To find which of 16 films with (010) faces reaches a minimum direct gap of 2.669 eV (within 0.080 eV), I ran PBEsol in VASP on one candidate after another. The table below lists the mean nearest-neighbour distance of every candidate, as known from earlier calculations.

```
candidate         crystal structure                     film  mean nearest-neighbour distance (Å)
Li3AlGa2O6(010)                C2/m                    8.6 Å                                 1.93
ZnHg2Te2S(010)                 Imm2                    4.4 Å                                 2.53
AlGa5P6(010)                     Cm                   11.5 Å                                 2.33
CdSb(010)                      Pbca                    8.3 Å                                 2.78
GaInN2(010)                      Cm                    6.7 Å                                 1.94
Cd3Se2S(010)                   Imm2                    6.4 Å                                 2.54
AlInAsP(010)                     Pm                   10.2 Å                                 2.43
Cd2SnO4(010)                      –  10 Å, Cd at the surface                                 2.10
MgCd2S3(010)                   Imm2                   12.2 Å                                 2.45
AlIn4Sb3As2(010)                 Cm                    6.7 Å                                 2.63
AlIn2AsP2(010)                   Cm                    8.2 Å                                 2.43
Sb2TeSeS(010)                P2_1/m                    8.1 Å                                 2.56
MgV2O6(010)                    C2/m                    6.9 Å                                 1.72
LaCN2Cl(010)                 P2_1/m                    4.0 Å                                 1.78
AlGaInP3(010)                    Cm                    7.9 Å                                 2.37
MgZnO2(010)                      Cm                    4.9 Å                                 1.90
```

In earlier results for films with (010) faces, the ones with a larger mean nearest-neighbour distance mostly had a smaller minimum direct gap, which is what I used here. I began with GaInN2(010). Its minimum direct gap comes out at 0.940 eV. That is too low. The next candidate has a smaller mean nearest-neighbour distance. It is MgV2O6(010), at 1.72 Å, and it gives 2.719 eV. This is the one, and the search ends here.